The search here runs through 12 crystals of space group Cmmm, looking for a Fermi velocity of 5.35 ×10⁵ m/s within 0.20 ×10⁵ m/s. Each candidate is calculated in turn with PBEsol, using Quantum ESPRESSO 7.5. The table below lists the volume per atom of each candidate, taken from earlier calculations.

| candidate | volume per atom (Å³) |
|---|---|
| InAg | 20.037 |
| TaW3 | 16.065 |
| TaRe | 15.900 |
| NbW3 | 16.037 |
| AgW3 | 15.885 |
| AlMo | 14.898 |
| HfTiSi2 | 15.608 |
| VW3 | 15.044 |
| CoCu | 10.941 |
| HfTa3 | 18.456 |
| TaNbMo2 | 16.327 |
| CoNiPt2 | 12.818 |

Guided by earlier results for crystals of space group Cmmm, the search relies on the finding that those with a larger volume per atom mostly show a higher Fermi velocity.

To begin, HfTiSi2 is calculated. Its Fermi velocity is 4.05 ×10⁵ m/s. To bring the value up, a crystal with a larger volume per atom is chosen: TaNbMo2, at 16.327 Å³. It gives 6.29 ×10⁵ m/s. By a linear estimate from the last two results, the target lies near a volume per atom of 16.025 Å³. The closest remaining candidate is NbW3, at 16.037 Å³, which yields 7.50 ×10⁵ m/s. Against expectation, NbW3 lands further from the target. Clearly volume per atom alone does not decide the outcome, and the search continues. Since the value is above the target, AgW3 follows, its volume per atom of 15.885 Å³ being smaller. It returns 5.43 ×10⁵ m/s. That matches the target of 5.35 ×10⁵ m/s, so this crystal is the one sought.